Calculations with PBE in VASP are used to find out at which share of In replaced by Ga the lattice parameter b of ScInN2 (C2) equals 9.371 Å, to within 0.030 Å. Calculations are possible at 0, 33.3, 66.7 and 100 %. Settings in between these values are not covered.

At 66.7 %, the first calculation gives 9.426 Å. This is above the target, and a single run does not show which way to move, so a second run is made at 33.3 %. It gives 9.621 Å. Since the value moved further from the target, the direction is reversed and the next run is at 100 %. The result is 9.279 Å. The search ends without a setting inside the tolerance. Between 66.7 % and 100 %, two adjacent settings, the result passes through 9.371 Å, yet neither run is close enough. The nearer one is 66.7 %, giving 9.426 Å, and a linear estimate puts the target at roughly 79 %.